The task is to find which of 14 crystals of space group P6_3mc that contain carbon has an elastic constant C44 of 63.47 GPa, to within 3.00 GPa. We work through the candidates one by one. The calculations use PET-OMat-S in UPET. The following table gives the formation energy of every candidate, taken from earlier calculations.

| candidate | formation energy (eV/atom) |
|---|---|
| HfTiC2 | -0.3973 |
| MoGe2C3 | 0.5318 |
| GePb2C | 0.9844 |
| HfCrAlC | -0.3962 |
| TiRuWC | -0.3491 |
| TaAlMoC | -0.3779 |
| TaC | -0.1028 |
| SnC | 0.7443 |
| Ti2AlMoC2 | -0.6672 |
| Hf2MoC3 | -0.1395 |
| VAlC2 | 0.1179 |
| TaAlC2 | -0.0275 |
| TiNbC2 | -0.2452 |
| CrAlMoC | -0.2008 |

Earlier results for crystals of space group P6_3mc that contain carbon show a trend. Those with a higher formation energy mostly have a lower elastic constant C44. I used this to choose the next candidate. Our first candidate is HfTiC2, with a calculated elastic constant C44 of 96.87 GPa. Since the result is too high, we look for a higher formation energy. VAlC2 has 0.1179 eV/atom. Its result is 68.54 GPa. This is too high. So we pick a crystal with a higher formation energy: MoGe2C3, with 0.5318 eV/atom. It gives 63.06 GPa. This is within the tolerance. So this crystal is the one, found after three runs.